Pressure and the density of Li2Cd2AsN (R3m)

In this example, runs with PBE in SIESTA are made at different settings of pressure until the density of Li2Cd2AsN (R3m) lies within 0.1 g/cm³ of 6.0 g/cm³. Only the settings 0, 5, 10 and 15 GPa can be computed.

A first calculation at 0 GPa gives 5.3 g/cm³. The value so far is too low. Since pressure raises the density, the next setting is 10 GPa, which gives 6.0 g/cm³. The result lies within the tolerance of the target value, and the search stops after two runs.